I wanted to find the strain along [010] under uniaxial stress at which TiNiSi (Pnma) has a transverse strain of 0.5 % (tolerance 0.1 %), so I ran VASP with PBE at several settings. Of all the settings, only -3, -1.5, +1.5 and +3 % are open to me for runs.

At +1.5 %, the first result was −0.5 %.

The value so far was too low. Since a crystal that is stretched in one direction usually shrinks across it, I knew which side to go to, and the next run at −3 % gave 1.0 %.

A linear estimate from the two latest runs gives about −1.5 %. The nearest available setting is −1.5 %, and there the result was 0.5 %.

This meets the target of 0.5 % within the tolerance, and I ended the search after three runs.